The question was at which share of Pb replaced by Sr the band gap of CsPbCl3 (cubic perovskite) came to 3.262 eV, within 0.200 eV. This was answered by PBEsol calculations in CP2K 2026.2. Structures used here came from an earlier relaxation with r2SCAN. Only the settings 0, 33.3, 66.7 and 100 % were available for runs.

Started at 0 %. Result: 1.808 eV.

The result of the first run, made at an end of the range of settings, was too low. That left only the settings on one side. 33.3 % was tried next and gave 3.160 eV.

This result was close enough to the target of 3.262 eV, within the tolerance, and the search was finished.